**Determination of the biaxial strain in the (0001) plane yielding a specified minimum direct gap for Si4SnC5 (P3m1)**

For Si4SnC5 (P3m1), the biaxial strain in the (0001) plane that brings the minimum direct gap to 2.075 eV within 0.020 eV was sought through calculations with PBE in GPAW. Calculations can be performed only at the following settings: -3.6, -2.4, -1.2 and 0 %.

The search was begun at -1.2 %, where 2.156 eV was obtained. As the value was too high and the direction of change was not yet known, a second run was made at -2.4 %. It gave 2.066 eV. As this falls within the tolerance, no further settings were examined. Exactly 2.075 eV would be obtained at about -2.28 %, according to interpolation between the runs.